Calculations with PBEsol, carried out in VASP 6.6.1 for one candidate after another, are used to find which of 11 crystals of the Cu3Au type has a density of 1.893 g/cm³ within 0.400 g/cm³. As a guide, the known mean atomic mass of each candidate is collected in the table that follows.

| candidate | mean atomic mass (u) |
|---|---|
| Ga3Se | 72.03 |
| NaLa3 | 109.93 |
| PdGe3 | 81.08 |
| Ca3Mg | 36.13 |
| CsRb3 | 97.33 |
| Pt3Ir | 194.37 |
| Sr3Ca | 75.73 |
| LaTl3 | 188.01 |
| MnSn3 | 102.77 |
| Ti3Cd | 64.00 |
| Pd3B | 82.52 |

Within crystals of the Cu3Au type, earlier results show the density mostly rising as the mean atomic mass does, so that a higher mean atomic mass points to a higher density. This guides the selection.

The search starts with Ga3Se. Its density is 5.996 g/cm³. With the last value too high, Ca3Mg is taken next, as its mean atomic mass (36.13 u) is lower. The calculation yields 1.699 g/cm³. Since this falls within the tolerance, the search is complete and this crystal is the answer.